# Finding the biaxial strain in the (001) plane that gives ScInN2 (P-4m2) a chosen maximum zone-centre phonon frequency without LO shift

At which biaxial strain in the (001) plane does the maximum zone-centre phonon frequency without LO shift of ScInN2 (P-4m2) reach 576.5 cm⁻¹ within 1.0 cm⁻¹? Determined by calculations with PBEsol in VASP. The available settings are limited to -1, -0.5, 0, +0.5 and +1 %.

Starting at 0 %, the result is 587.8 cm⁻¹.

The value is too high, and the direction is not yet known. A second run at +1 % gives 576.9 cm⁻¹. The search is complete after two runs, as this result lies within tolerance.